For Ta3NbO10 (Pm), we search for the biaxial strain in the (001) plane that brings the band gap to 1.916 eV within 0.010 eV. Each run is a PBEsol calculation in Quantum ESPRESSO 7.5. The choice is limited to -1, 0, +1 and +2 %. Runs at other settings are not possible.

We start at +1 % and obtain 2.107 eV. Since the result is too high and the direction is not yet known, a second run follows at −1 %, giving 1.918 eV. Since this is within the tolerance, we stop here.